Which strain along [111] under uniaxial stress gives CdTe (zinc blende) a uniaxial stress of 0.27 GPa? We accept any result within 0.05 GPa. To find out, we run bond-order calculations in LAMMPS. Keep in mind that only a few settings are available. They are -1, -0.5, +0.5 and +1 %.

Let us start with -0.5 %. The result is -0.25 GPa.
The current value is too low. Here the physics helps, since more stretching needs more tensile stress. The next setting is therefore +0.5 %. It gives 0.25 GPa.
We have hit the target within the tolerance. The search is over.